The exercise asked which of 14 aluminium-doped crystals that contain oxygen had a change in volume per atom of 0.95 %, within 0.20 %. The change in volume per atom was calculated with PET-OMat-S in UPET, one candidate at a time.

The distance to the site's neighbours of each candidate was already known from earlier calculations and is listed below.

```
candidate  crystal structure                      defect  mean distance to neighbours (Å)
ScZnInO4                 R3m  Al-doped, cell of 28 atoms                           2.0372
SiO2                    P2_1  Al-doped, cell of 36 atoms                           1.7478
HfSn3O8                 Cmmm  Al-doped, cell of 24 atoms                           1.9712
MgO                 wurtzite  Al-doped, cell of 36 atoms                           1.8165
CdO              zinc blende  Al-doped, cell of 32 atoms                           1.8183
Mg3MnO4                 C2/m  Al-doped, cell of 48 atoms                           2.0022
MgZn5O6                 P3m1  Al-doped, cell of 36 atoms                           1.8176
Pt2Bi2O7               Fd-3m  Al-doped, cell of 44 atoms                           1.9796
La2Ti2O7               Fd-3m  Al-doped, cell of 44 atoms                           1.9815
CrO2                P4_2/mnm  Al-doped, cell of 24 atoms                           1.9131
Hf2GeO6                 C222  Al-doped, cell of 36 atoms                           1.7623
SiGeO4                  Cmmm  Al-doped, cell of 24 atoms                           1.8985
ZrHfTi2O8                 Cm  Al-doped, cell of 36 atoms                           1.9514
Si3GeO8                   C2  Al-doped, cell of 24 atoms                           1.7447
```

Earlier data on aluminium-doped crystals that contain oxygen showed a larger distance to the site's neighbours mostly paired with a smaller change in volume per atom. The next candidate was chosen with this in mind. We began with Al-doped CdO and obtained -3.09 %. Since the value was below the target, the search moved to a smaller distance to the site's neighbours with Al-doped Si3GeO8, at 1.7447 Å, which gave 4.99 %. A straight line through the last two results put the target at a distance to the site's neighbours of about 1.7815 Å. Of the remaining candidates, Al-doped Hf2GeO6 came nearest, at 1.7623 Å, and gave -0.03 %. From the last two results, a linear estimate gave a distance to the site's neighbours of about 1.7589 Å. Of those not yet calculated, Al-doped SiO2 was nearest at 1.7478 Å. It gave 1.09 %. With the value inside the tolerance around the target of 0.95 %, this crystal was the answer, found after four runs.